For 11 crystals that contain gallium, the aim was to find one with a Young's modulus of 42.2 GPa, within 3.0 GPa. The Young's modulus was obtained one candidate at a time, with MACE-MPA-0+D3(BJ) in MACE 0.3.16. The mean nearest-neighbour distance of each candidate is known from earlier calculations and is listed below.

```json
[
  {"candidate": "AlGaCu2Te2Se2 (C2)", "mean nearest-neighbour distance (Å)": 2.4599},
  {"candidate": "GaAlAs2 (P3m1)", "mean nearest-neighbour distance (Å)": 2.4572},
  {"candidate": "Ga2SbP (Pmc2_1)", "mean nearest-neighbour distance (Å)": 2.4395},
  {"candidate": "Ga4InP5 (R3m)", "mean nearest-neighbour distance (Å)": 2.3758},
  {"candidate": "Ga8Te2Se3S3 (P3m1)", "mean nearest-neighbour distance (Å)": 2.4454},
  {"candidate": "AlGa2N3 (Imm2)", "mean nearest-neighbour distance (Å)": 1.9080},
  {"candidate": "Ga3In3TeSe5 (Cm)", "mean nearest-neighbour distance (Å)": 2.5478},
  {"candidate": "Zn3Al2GaTl3O12 (Cm)", "mean nearest-neighbour distance (Å)": 1.9745},
  {"candidate": "Ga2AsP (R3m)", "mean nearest-neighbour distance (Å)": 2.3825},
  {"candidate": "GaIn3Bi2As2 (P-4m2)", "mean nearest-neighbour distance (Å)": 2.6953},
  {"candidate": "Ga3Te2Se (Cm)", "mean nearest-neighbour distance (Å)": 2.5115}
]
```

For crystals that contain gallium, a larger mean nearest-neighbour distance has been found in earlier results to go mostly with a lower Young's modulus. The choice was guided by this.

The search was started with Ga2SbP, which gave 94.1 GPa. To bring the result down, GaIn3Bi2As2 was taken next, as its mean nearest-neighbour distance of 2.6953 Å is larger. It gave 42.2 GPa. The tolerance is met, so this is the crystal that was being looked for.